For V3Ni (Pm-3n), where does the density hit 7.340 g/cm³, to within 0.060 g/cm³, as we vary the share of V replaced by Nb? We find out with PBEsol in the unnamed plane-wave code. We're limited here, because the only settings available for a run are 0, 16.7, 66.7, 83.3 and 100 %.

The first run is at 16.7 %, and it comes out at 7.489 g/cm³. Too high, but one run alone doesn't show the direction, so we try 83.3 % next and get 8.562 g/cm³. Drawing a straight line through the last two points puts the target near 7 %, so we go to 0 %, the closest available setting, and get 7.174 g/cm³. What we end up with is a target, 7.340 g/cm³, caught between 0 % and 16.7 %, two adjacent settings whose results both miss it by more than the tolerance. Of the two, 16.7 % comes closer, giving 7.489 g/cm³, and a linear estimate between them places the target at about 9 %.